Biaxial strain in the (001) plane required for a chosen volume per atom in YSc2InN4 (I-4m2)

Target: a volume per atom of 12.945 Å³ for YSc2InN4 (I-4m2), to within 0.020 Å³, by varying the biaxial strain in the (001) plane. Calculations were done with SevenNet-l3i5 in SevenNet 0.13.0. Calculations can only be run at the following settings: 0, +0.75, +1.5 and +2.25 %.

We started at 0 %, which gives 12.812 Å³. Because stretching a crystal usually gives it more volume, a result that is too low calls for a move towards +0.75 %. That run gives 12.932 Å³. That is within the tolerance of the target, so the search stops here.